To find which of 9 crystals of space group Pm reaches a formation energy of -0.19 eV/atom, to within 0.03 eV/atom, the candidates go through r2SCAN+D3(BJ) calculations in VASP 6.6.1 one at a time.

The following table lists the mean nearest-neighbour distance of the candidates, known from earlier calculations.

```
candidate    mean nearest-neighbour distance (Å)
BiSbTe2Se                                 2.9214
TaAlSe2S2                                 2.4535
WMo3Te5Se3                                2.6547
Ga3In5Se5S3                               2.4901
Hf2Sn2Te5S3                               2.6772
Nb2W2Te3Se5                               2.6095
HfSnTe2Se2                                2.7315
InSb3Te6                                  2.9836
CdSn5O6                                   2.1590
```

Within crystals of space group Pm, earlier results link a larger mean nearest-neighbour distance to a higher formation energy in most cases. That link steers the choice.

We begin with TaAlSe2S2. Its formation energy comes out as -1.00 eV/atom. The result lies below the target. We move to a crystal with a larger mean nearest-neighbour distance, BiSbTe2Se (2.9214 Å), and get -0.25 eV/atom. A straight-line estimate from the last two runs calls for a mean nearest-neighbour distance of around 2.9588 Å. Next comes InSb3Te6, the nearest remaining candidate at 2.9836 Å, which gives -0.20 eV/atom. The value lies within the tolerance, which makes this crystal the answer to the search.